# Dependence of the in-plane stress of MgCd2SnO4 (Pmm2) on the biaxial strain in the (001) plane

The aim is to find the biaxial strain in the (001) plane at which the in-plane stress of MgCd2SnO4 (Pmm2) reaches -1.41 GPa, within 0.10 GPa. Calculations with PBE in SIESTA 5.4.2 are used to answer this. Calculations are available only at the settings -1.6, -0.8, +0.8 and +1.6 %.

The search begins at +1.6 %, where the result is 1.19 GPa. At this stage the value was too high. It is known that more stretching needs more tensile stress. The search therefore turned to -0.8 %, and the result was -0.68 GPa. A linear estimate from the last two results places the target near -1.74 %. The closest setting that can be used is -1.6 %, and it yields -1.43 GPa. The result falls within the tolerance, which ends the search after three runs.